The aim is the pressure at which Ti7C2N5 (C2/m) has a lattice parameter c of 8.919 Å (tolerance 0.006 Å). Runs were done with MACE-MPA-0 in MACE 0.3.16. Only 0, 4, 8 and 12 GPa can be run, and nothing in between.

Starting at 8 GPa gives 8.960 Å. The last value is too high, and pressure usually shortens the lattice parameters. The next setting is therefore 12 GPa, with a result of 8.921 Å. That is close enough to 8.919 Å to be within the tolerance, so no further runs are needed.